The aim here is to find the biaxial strain in the (0001) plane for which GaSe (R3m) has a volume per atom of 24.770 Å³, to within 0.060 Å³. Calculations were carried out with SevenNet 0.13.0 at the SevenNet-0+D3(BJ) level. Runs are available at -1.6, -0.8, 0, +0.8 and +1.6 % and at no other settings.

The first run, at +0.8 %, gives 25.102 Å³. Given that stretching a crystal usually gives it more volume, and that the value found so far is too high, the search continues at -0.8 %. The result there is 24.497 Å³. The last two values, joined by a straight line, point to about -0.08 %. Since 0 % is the closest available setting, it was used next and gives 24.801 Å³. With the target of 24.770 Å³ now matched within the tolerance, the search ends after three runs.